To find which of 10 crystals that contain lead reaches a mean nearest-neighbour distance of 2.1065 Å (within 0.0500 Å), candidates were run one by one with AM05 in SIESTA.

For guidance, the table gives the already known mean atomic mass of every candidate.

```
candidate           mean atomic mass (u)
Al2SnPbO6 (P4/mmm)                  47.6
Rh3Pb2S2 (R-3m)                    112.5
CaPb3 (Cu3Au type)                 165.4
Pb2TeSe (R3m)                      155.2
InPbI3 (Cmcm)                      140.5
PbTiO3 (Amm2)                       60.6
PbF2 (Pnma)                         81.7
GePb2Se2S (Immm)                   112.8
Pb3SeS2 (P-3m1)                    127.4
Hg3PbS4 (P-43m)                    117.2
```

Within crystals that contain lead, the mean atomic mass and the mean nearest-neighbour distance have tended to rise together: those with a higher mean atomic mass mostly have a larger mean nearest-neighbour distance. This informs the choice.

A first calculation for Pb2TeSe returns 2.9726 Å. That is too high, so a crystal with a lower mean atomic mass is next: PbF2, with a mean atomic mass of 81.7 u. It gives 2.4689 Å. The value is above target. A lower mean atomic mass should help, so PbTiO3 (mean atomic mass 60.6 u) was run next and gives 2.0087 Å. Search status: closed without a match. Based on the results so far and the rule guiding the search, the wanted crystal should have a mean atomic mass between 60.6 u and 81.7 u. None of the untried candidates falls in that range. The closest result was that of PbTiO3, at 2.0087 Å.